Tuning the lattice parameter b of Ti2SiGe (Cmmm) by share of Ti replaced by Nb

At which share of Ti replaced by Nb does the lattice parameter b of Ti2SiGe (Cmmm) come to 4.4901 Å, to within 0.0080 Å? This question is addressed through PBEsol calculations carried out in GPAW. Calculations can be carried out only at the following settings: 0, 6.25, 12.5 and 25 %.

The initial run was made at 12.5 % and produced 4.4035 Å. To determine the direction of change, given that the value is too low, a second run was made at 25 %. It produced 4.4879 Å. The search is therefore complete, having required two runs in total.